Target: a minimum direct gap of 0.798 eV ± 0.001 eV for SnSe2 (CdI2 type). Parameter varied: number of layers. Method: LDA (VWN), FLEUR MaX-R8.1. Geometries were taken from a prior relaxation with PBE+D3(BJ). Calculations can be carried out at the following settings only: 1, 2, 3 and 4 layers.

First setting: 4 layers. Result: 0.745 eV.

Since the result at the extreme setting was already too low, the search continues on the one remaining side with 2 layers, which gives 0.798 eV. This meets the target of 0.798 eV within the tolerance, and the search stops here.